## Share of F replaced by Br required for a given volume per atom of RbF (rock salt)

For RbF (rock salt), the share of F replaced by Br is varied until the volume per atom equals 22.6 Å³ within 0.9 Å³. Each run uses PET-OMAD-S in UPET 0.3.1. Only the settings 0, 25, 50, 75 and 100 % are accessible to the calculations.

The first run, at 25 %, gives 28.5 Å³.

The result exceeds the target, and one run gives no direction. The second run, at 50 %, yields 33.3 Å³.

Since the result moved away from the target, the search turns to 0 %. It gives 22.1 Å³.

The target is met at 0 %, with 22.1 Å³, after three runs.